I looked for a crystal among 12 crystals of four elements with an effective hole mass of 2.709 mₑ within 0.090 mₑ, calculating one candidate at a time with PBEsol in VASP 6.6.1.

Previous calculations provide the minimum direct gap for all candidates, as follows:

| candidate | structure | minimum direct gap (eV) |
|---|---|---|
| AlGaIn2P4 | I-4 | 1.428 |
| Zn4SiGeO8 | I-4 | 2.389 |
| MgPbTeSe | P3m1 | 1.360 |
| Sr2ZrPbO6 | Fm-3m | 2.743 |
| Mg3Pb3Se2S4 | Cm | 1.184 |
| CaZn2CdO4 | P3m1 | 0.822 |
| YSc2Al3N6 | C2 | 1.619 |
| Ca3BBr3N2 | R32 | 3.324 |
| LiAgCS3 | Cc | 1.534 |
| Mg2Pb2SeS3 | P3m1 | 1.808 |
| InB2PN2 | P3m1 | 0.329 |
| ScAlInN3 | C2/m | 2.031 |

Among crystals of four elements, a larger minimum direct gap has mostly gone with a larger effective hole mass in earlier results. That guided the choice here. The search begins with LiAgCS3, whose effective hole mass is 0.981 mₑ. That is too low, so the next candidate has a larger minimum direct gap: Ca3BBr3N2, at 3.324 eV. It gives 2.663 mₑ. This is the crystal in question. The search is finished after two runs.